The aim is to find the share of S replaced by Te at which the band gap of Li3NbS4 (P-43m) equals 1.774 eV to within 0.070 eV. Calculations were performed with PBEsol in GPAW. Within this data set, the setting takes the values 0, 25, 50, 75 and 100 % only.

Starting at 100 %, the calculation gives 1.426 eV.

An end setting was used first and its value is too low. Only one side is left to search, and 75 % comes next, with 1.436 eV.

The value approached the target but did not reach it. The next run, at 25 %, yields 2.221 eV.

A straight line through the last two runs reaches the target at about 53 %. The nearest available setting is 50 %, which gives 1.726 eV.

This is within the tolerance, and the search ends after four runs.